Aim: find the share of Se replaced by S at which PbSe (single layer) has a lattice parameter a of 3.9439 Å (tolerance 0.0070 Å). Method: PBE, run in GPAW. The available settings are 0, 37.5, 50, 75 and 100 %. No runs are possible between or beyond them.

Began at 0 % and got 4.0710 Å. An end setting was used first and its value is too high. Only one side is left to search, and 37.5 % comes next, with 4.0206 Å. Drawing a straight line through the last two points puts the target near 95 %. The closest setting on offer is 100 %. Result: 3.9392 Å. That meets the target of 3.9439 Å within tolerance. No further runs needed.

Summary of the runs above, earliest first.

| share replaced (%) | a (Å) |
|---|---|
| 0 | 4.0710 |
| 37.5 | 4.0206 |
| 100 | 3.9392 |